**Search among crystals of four elements for a given volume per atom**

Task: among 9 crystals of four elements, find one with a volume per atom of 13.7 Å³, within 0.7 Å³. Method: LDA. Program: SIESTA. One candidate per run. The candidates, with their known mean atomic mass:

```
candidate,structure,mean atomic mass (u)
VW2MoS8,Pmm2,64.25
Ti2Ru2CN,I-4m2,53.98
Ba2CaWO6,I4/m,59.46
AlGaIn3Sb5,R3m,105.00
TaWMoSi6,Cm,69.92
Al2InSb2As,P3m1,81.20
NbVPC,R3m,46.71
LiGeBS4,I-4,31.23
Ga2In4Sb3As3,P-4m2,99.06
```

Guide for the search: in earlier results for crystals of four elements, the volume per atom is mostly larger where the mean atomic mass is higher. AlGaIn3Sb5 is calculated first. The volume per atom is 31.8 Å³. Above the target. Next candidate: Ti2Ru2CN, with a lower mean atomic mass of 53.98 u. Result: 11.2 Å³. A linear estimate places the target near a mean atomic mass of 60.17 u. The next candidate is Ba2CaWO6 (59.46 u), the closest of those remaining, with a result of 14.1 Å³. This crystal is the one sought. The search ends.